**Setting the isotopically pure lattice thermal conductivity at 300 K of LiAlO2 (R-3m) by pressure**

For LiAlO2 (R-3m), the pressure is varied until the isotopically pure lattice thermal conductivity at 300 K equals 28.30 W/(m K) within 0.40 W/(m K). Each run is a PET-MAD-S 1.6 calculation in UPET 0.3.1. Only the settings 0, 1.5, 3 and 4.5 GPa can be run.

The first run, at 0 GPa, gives 25.96 W/(m K).

The extreme setting used first gave a value below the target, so the search continues on one side only, with 3 GPa. The result is 31.07 W/(m K).

By a linear estimate, the target lies at about 1.4 GPa. Running at the nearest available setting, 1.5 GPa, gives 28.42 W/(m K).

This is within tolerance of the target, and the search ends.